The aim here is to find the thickness of a film with (101) faces at which CoCuSn4 (P4/mmm) attains a surface energy of 0.464 J/m², to within 0.002 J/m². The answer comes from calculations with PET-OMat-S, run in UPET 0.3.1. Calculations are available only at the following settings: 3.6, 7.2, 10.8 and 14.4 Å.

The search begins at 10.8 Å, where the result is 0.469 J/m². Too high, then, though one run cannot tell which way to adjust. A second run at 3.6 Å produces 0.565 J/m².

The last step went the wrong way, so the next run is at 14.4 Å, on the other side. It gives 0.463 J/m². With this result inside the tolerance, the search is complete after three runs.